Goal for AlInP2 (R3m): find the biaxial strain in the (0001) plane that gives a mean nearest-neighbour distance of 2.397 Å, to within 0.002 Å. Runs are done in VASP 6.6.1 at the TPSS level. The available settings are -4.5, -3, -1.5 and 0 %, and no others can be run.

The first setting tried is 0 %, which gives 2.420 Å.

So far the value is too high. Known from physics: stretching a crystal usually moves its atoms apart. Next run uses -3 % and gives 2.396 Å.

Close enough to 2.397 Å. Stopped after two runs.

Between the runs, the exact value of 2.397 Å would be hit at roughly -2.88 %.